From a set of 10 sheets that contain indium, a crystal with a band gap of 0.9 eV is sought, with a tolerance of 0.1 eV. The band gap is computed for one candidate at a time using PBEsol in GPAW. For all candidates, the mean nearest-neighbour distance has already been calculated. The values are collected below.

| candidate | mean nearest-neighbour distance (Å) |
|---|---|
| InSb3Te3Se3 | 2.8272 |
| Al3GaIn2Se6 | 2.4687 |
| InBi2SbS6 | 2.6638 |
| GaIn5TeSe5 | 2.6149 |
| Ga2InSe3 | 2.4874 |
| GaIn5Te3Se3 | 2.6312 |
| InSb | 2.9538 |
| InSbTeS2 | 2.7410 |
| In3Te2S | 2.6262 |
| InSb3Se6 | 2.7562 |

Earlier results for sheets that contain indium show that those with a larger mean nearest-neighbour distance mostly have a smaller band gap. This relation is used to guide the choice of candidates.

The first candidate is Al3GaIn2Se6, whose band gap comes out as 2.1 eV.

Being above the target, this result points to a crystal with a larger mean nearest-neighbour distance. InSbTeS2, whose mean nearest-neighbour distance is 2.7410 Å, gives 0.8 eV.

This is the crystal that was sought, and the search concludes here.